### Finding the pressure at which Ba2ZrTiO6 (P4/mmm) reaches a target minimum direct gap

The question addressed here is which pressure brings the minimum direct gap of Ba2ZrTiO6 (P4/mmm) to 2.08 eV, to within 0.01 eV, and it is answered by a series of PBE calculations with Quantum ESPRESSO 7.5. Only the settings 0, 2.5, 5 and 10 GPa are admissible in the runs, which means that the search proceeds over these values alone.

At 0 GPa, the starting point of the search, the result is 2.00 eV. The extreme setting used in the first run produced a value that was too low, which leaves only one side of the range open. The run with 2.5 GPa follows and gives 2.02 eV. A linear estimate based on the two latest runs puts the target near 10.0 GPa. Running at 10 GPa, the nearest available setting, we obtain 2.08 eV. This lies within the tolerance around the target of 2.08 eV, so the search ends here after three runs.